## Screening sheets that contain bismuth by ionisation energy

Among 10 sheets that contain bismuth, one with an ionisation energy of 4.2 eV is sought, within 0.1 eV. The ionisation energy comes from PBEsol runs in PySCF 2.15.1, one candidate after the other. From earlier calculations, the band gap is known for every candidate:

| candidate | band gap (eV) |
|---|---|
| MnBiSbSe4 | 0.351 |
| PbBi2Te4 | 0.874 |
| Bi2Te3 | 0.915 |
| GeBi2Te4 | 0.783 |
| Bi2Se3 | 0.850 |
| MnBiSbTe4 | 0.474 |
| SnBi2Te4 | 0.628 |
| Bi2Sb2Te5Se | 0.640 |
| Bi2S3 | 1.021 |
| SnBiSbTe4 | 0.649 |

Among sheets that contain bismuth, a larger band gap has mostly gone with a higher ionisation energy in earlier results. The choice follows this trend. Bi2Te3 comes first. Its ionisation energy is 5.4 eV. Too high. Next comes SnBi2Te4, with a smaller band gap of 0.628 eV. Result: 4.2 eV. A match. Search finished after two runs.